The aim is to identify, among 10 crystals that contain tin, one whose minimum direct gap equals 5.18 eV within 0.10 eV. Each candidate is calculated separately in GPAW 26.7.0 using HSE06@PBE. The calculations start from structures that had already been relaxed at the PBEsol level.

For all candidates, the mean atomic mass is available in advance, as shown below.

| candidate | structure | mean atomic mass (u) |
|---|---|---|
| HfGe2SnO8 | I-4 | 48 |
| Si3Sn | Imm2 | 51 |
| GeSnTe2 | R-3m | 112 |
| Na2SiSnCO7 | P2_1/m | 26 |
| PtSn3S8 | R-3m | 67 |
| Ge2SnO6 | C222 | 40 |
| HfSnPb2O6 | P4/m | 81 |
| Li2SnCl6 | Fm-3m | 38 |
| MgSnPbBr6 | P312 | 92 |
| ZrSnO3 | R3m | 52 |

For crystals that contain tin, previous results show a tendency for the minimum direct gap to be smaller where the mean atomic mass is higher. This is used to guide the search. For the first candidate, Li2SnCl6, the calculation yields 3.54 eV. This lies below the target. With its lower mean atomic mass of 26 u, Na2SiSnCO7 is calculated next and gives 5.15 eV. This crystal therefore meets the target of 5.18 eV within the tolerance and is the one sought.